At which shear strain between [11-20] and [0001] does SiC (P6_3mc) attain a minimum direct gap of 4.40 eV (tolerance 0.01 eV)? This is addressed with GLLB-SC calculations performed in GPAW. Structural relaxation was performed with PBE before the property calculations. Calculations are available only at the following settings: 0, +1.8, +3.6 and +5.4 %.

The search starts at 0 %, giving 4.45 eV.

With the first result, obtained at the end of the range, exceeding the target, the remaining candidates all lie on one side. +1.8 % follows and yields 4.40 eV.

This agrees with the target within the tolerance. The search ends after two runs.